### Finding the biaxial strain in the (10-10) plane that gives AlN (wurtzite) a chosen density

The aim is to set the biaxial strain in the (10-10) plane so that AlN (wurtzite) reaches a density of 3.28 g/cm³, to within 0.01 g/cm³. Calculations with LDA in Quantum ESPRESSO are used for this. Calculations can be run at -0.8, 0, +0.8 and +1.6 %, and at no other setting.

At 0 %, the starting point, the value is 3.35 g/cm³. So far the value is too high. Since stretching a crystal usually lowers its density, the search moves to +1.6 %. The result is 3.28 g/cm³. This is within the tolerance, so the search ends.